Calculations with PBE, done in the unnamed plane-wave code, are used to find the biaxial strain in the (0001) plane at which the density of Ni3SO6 (R3) comes to 5.25 g/cm³, within a tolerance of 0.01 g/cm³. For reference, the available settings are -0.75, 0, +0.75 and +1.5 %, and no others.

A first run is made at 0 %. The result is 5.31 g/cm³. A value that is too high calls for a change of setting, and stretching a crystal usually lowers its density. The next choice is +0.75 %, with a result of 5.25 g/cm³. This falls within the tolerance, so the search is complete.